## Mean nearest-neighbour distance of Ba2CuS3 (P-6) as a function of pressure

Task: find the pressure that brings the mean nearest-neighbour distance of Ba2CuS3 (P-6) to 2.44 Å (tolerance 0.01 Å). Method: CHGNet 0.3.0, program: the chgnet package. Admissible settings: 0, 1.5, 3 and 6 GPa. No intermediate values can be computed.

A first calculation at 6 GPa returns 2.40 Å.

The last result is too low, and pressure usually brings the atoms closer together. Accordingly, 3 GPa is tried next. It yields 2.44 Å.

This meets the target: at 3 GPa, the value is 2.44 Å. The search took two runs.